Which crystal, of 9 crystals that contain molybdenum, reaches a Debye temperature of 340.3 K, within 5.0 K? Candidates are calculated singly with PET-OMat-S in UPET. Each candidate's mean nearest-neighbour distance is already known from earlier calculations, as listed below.

```
candidate   structure  mean nearest-neighbour distance (Å)
Ti3Rh2Mo       P4/mmm                                2.680
AlMo3           Pm-3n                                2.553
Ru2MoSi6         Immm                                2.507
CoNiCuMo        I-4m2                                2.538
Nb2Ru9Mo       P4/mmm                                2.723
NbMo3           Fm-3m                                2.768
Ta2CrMoP4        P3m1                                2.448
CuIrWMo          Pmm2                                2.709
HfTiMo2Si4         Pm                                2.521
```

Earlier results for crystals that contain molybdenum show that those with a larger mean nearest-neighbour distance mostly have a lower Debye temperature. This guides the choice of candidate. CoNiCuMo comes first. Its Debye temperature is 400.3 K. Since the value is too high, Ti3Rh2Mo is tried next for its larger mean nearest-neighbour distance of 2.680 Å. It gives 343.8 K. A match. Search finished after two runs.